I search for the share of Ti replaced by Nb that gives TiN (rock salt) a lattice parameter a of 4.230 Å (tolerance 0.001 Å), calculating with PBEsol in VASP. The settings available to me are 0, 3.7, 6.25 and 12.5 %, and no others.

I start at 3.7 %, which gives 4.213 Å. This falls short of the target. I do not yet know the direction, so the second run is at 0 %. Result: 4.206 Å.

Taking the last two points as a straight line puts the target at roughly 12.7 %, so I go to 12.5 %, the nearest setting. It gives 4.230 Å. Close enough to 4.230 Å. I stop the search after three runs.